The goal is to find the pressure at which the volume per atom for AlB5P6 (P-62m) comes to 14.67 Å³, within 0.10 Å³. I ran PBE+D3(BJ) calculations in GPAW 26.7.0 at several settings. We can only run at 0, 2, 4 and 6 GPa, which means the closest match among those is the best we can report.

I started at 0 GPa and got 16.27 Å³.

The current value is too high, and pressure lowers the volume per atom. That makes 2 GPa the sensible next step. It gave 15.39 Å³.

A straight line through the last two runs hits the target at about 3.6 GPa. The nearest setting available is 4 GPa, which gives 14.70 Å³.

That's within the tolerance, so the search is done.